Which of 13 crystals that contain niobium has a formation energy of -2.2081 eV/atom, within 0.1000 eV/atom? To answer this, we calculated the formation energy of the candidates one at a time, with PBEsol in VASP 6.6.1.

The table below gives the mean atomic mass of each candidate, which was known before the search began.

\begin{tabular}{lr}
\hline
candidate & mean atomic mass (u) \\
\hline
Nb15Sn (Pm-3m) & 94.52 \\
ZrTa2Nb3N6 (Cm) & 67.99 \\
TiNbSn2O6 (I4mm) & 47.42 \\
Nb3Au (Cmmm) & 118.92 \\
TaNbVO6 (C2/m) & 46.75 \\
CsLiNb2S6 (R32) & 51.80 \\
NbInO4 (P-4m2) & 45.29 \\
ScNb2 (P6\_3/mmc) & 76.92 \\
LiNbF3 (R-3) & 31.37 \\
TaNbC (R3m) & 95.29 \\
Zr2Hf2Nb2C3N3 (Pm) & 66.94 \\
Ti2NbVO8 (Cm) & 30.63 \\
TaNb4N5 (Cm) & 62.26 \\
\hline
\end{tabular}

Among crystals that contain niobium, a higher mean atomic mass has generally gone together with a higher formation energy in earlier results, so the search was steered accordingly.

1. A first calculation, for Ti2NbVO8, yielded a formation energy of -2.8708 eV/atom.
2. As that fell short of the target, TaNbVO6 followed, a crystal with a higher mean atomic mass (46.75 u), and it gave -2.6710 eV/atom.
3. A straight line through the last two results puts the target at a mean atomic mass of about 84.10 u. Of the remaining candidates, ScNb2 comes nearest with 76.92 u, and it gave 0.2830 eV/atom.
4. Drawing a straight line through the two most recent results points to a mean atomic mass of roughly 51.48 u. Among the candidates left, CsLiNb2S6 lies closest, at 51.80 u, and its calculation returned -0.9202 eV/atom.
5. The result was too high. We therefore chose a candidate with a lower mean atomic mass, TiNbSn2O6 with 47.42 u, and obtained -2.2095 eV/atom.

The search therefore stopped with this crystal as the one being looked for.